**Finding the share of As replaced by P that gives GaAs (zinc blende) the wanted volume per atom**

We want to find the share of As replaced by P that brings the volume per atom of GaAs (zinc blende) to 22.02 Å³, within 0.10 Å³. The volume per atom is calculated with LDA, using Quantum ESPRESSO. Calculations can be run only at the following settings: 0, 25, 50, 75 and 100 %.

The search begins at 75 %. The result is 20.16 Å³.
The value is too low, and a single run does not indicate the direction. A second run at 25 % therefore follows, and it gives 21.40 Å³.
The last step went the right way but not far enough, so the next run is at 0 %, further on. It gives 22.05 Å³.
This is within the tolerance, so the search ends here after three runs.
By interpolation between the runs, the setting for exactly 22.02 Å³ is about 1.2 %.